## Search over biaxial strain in the (100) plane for a target volume per atom in BC2N (Pmm2)

The task for BC2N (Pmm2) is to find the biaxial strain in the (100) plane that brings its volume per atom to 5.65 Å³, within 0.01 Å³, using SevenNet-0+D3(BJ) calculations in SevenNet. We can run at -2.25, -1.5, -0.75 and 0 %, with nothing in between.

First run at 0 %: 5.85 Å³. With the value too high and the fact that stretching a crystal usually gives it more volume, -0.75 % is the next setting to run. It yields 5.78 Å³. The target should fall at about -2.14 %, going by a straight line through the last two runs. -2.25 % is the nearest available choice and gives 5.65 Å³. Close enough to 5.65 Å³. Done after three runs.